We want to know the strain along [0001] under uniaxial stress for which the mean nearest-neighbour distance of Al5Cu (P-3m1) comes to 2.7056 Å within 0.0020 Å. Calculations with MACE-MPA-0, carried out in MACE 0.3.16, will tell us. The calculations in this exercise can only be run at the following settings: -4.5, -3, -1.5 and 0 %.

The first calculation, at 0 %, yields 2.7108 Å. Our current result is too high, and we know that stretching a crystal usually moves its atoms apart. This tells us which side of the range to search, and the next run, with −1.5 %, gives 2.7105 Å.

That moved us towards the target without reaching it, so the next run is further on, at −3 %. It gives 2.7011 Å. Since −3 % and −1.5 % are neighbouring settings and neither of their results comes within the tolerance of the target, there is nothing left to try, even though the target of 2.7056 Å lies between them. We therefore record −3 %, with 2.7011 Å, as the closest setting, and note that linear interpolation puts the target at about −2.3 %.